We determine at what strain along [010] under uniaxial stress the uniaxial stress of Cd4TeSe2S (Pm) comes to -0.276 GPa within a tolerance of 0.060 GPa. The calculations are carried out with PBE in VASP. Runs are available at -1.5, -0.75, +0.75 and +1.5 % and at no other setting.

At +1.5 %, the starting point of the search, the result is 0.598 GPa. As the current result is too high and more stretching needs more tensile stress, the search continues on the side this indicates, with -0.75 %. That run gives -0.310 GPa. The result therefore agrees with the target of -0.276 GPa within the tolerance, and no further runs are needed.